The density of NiPtSi2 (Pm) depends on the biaxial strain in the (001) plane. Using PBEsol in VASP, we search for the setting that brings it to 9.55 g/cm³, within 0.01 g/cm³. Calculations can be carried out only at the following settings: -1.6, -0.8, 0, +0.8 and +1.6 %.

The first run, at 0 %, gives 9.62 g/cm³.

Because the current value is too high and stretching a crystal usually lowers its density, the setting is moved accordingly. The run at +0.8 % gives 9.55 g/cm³.

Since this is within the tolerance, the search is complete.